Which of 11 sheets that contain selenium has a minimum direct gap of 1.88 eV, within 0.05 eV? The minimum direct gap is calculated for one candidate at a time, with PBE+D3(BJ) in VASP.

The mean nearest-neighbour distance of every candidate is known from earlier calculations. We list them below.

\begin{tabular}{lrr}
\hline
candidate & form & mean nearest-neighbour distance (Å) \\
\hline
ZrPtTe2Se2 & single layer & 2.62 \\
PtTeSe & parallel, Te over Se & 2.60 \\
GaInSeS & parallel, Se over Ga & 2.51 \\
Bi2Sb2Se3S3 & 2 layers & 2.79 \\
ZnSnSe2 & parallel, Se over a hollow & 2.57 \\
Ga4TeSe3 & single layer & 2.49 \\
Ga2SeS & turned 180°, S over Se & 2.41 \\
WMo2Se3S3 & single layer & 2.44 \\
Sb2SeSI2 & single layer & 2.75 \\
BiSb3Te2Se4 & 2 layers & 2.85 \\
HgSnSe2 & 4 layers & 2.65 \\
\hline
\end{tabular}

Earlier results for sheets that contain selenium show a trend. Those with a larger mean nearest-neighbour distance mostly have a smaller minimum direct gap. We use this to guide the choice.

1. The first candidate is Ga4TeSe3. Its minimum direct gap comes out at 1.59 eV.
2. The result is below the target. The next choice is Ga2SeS, with a smaller mean nearest-neighbour distance of 2.41 Å. It gives 1.91 eV.

With 1.91 eV, Ga2SeS meets the target. In total, two runs were made.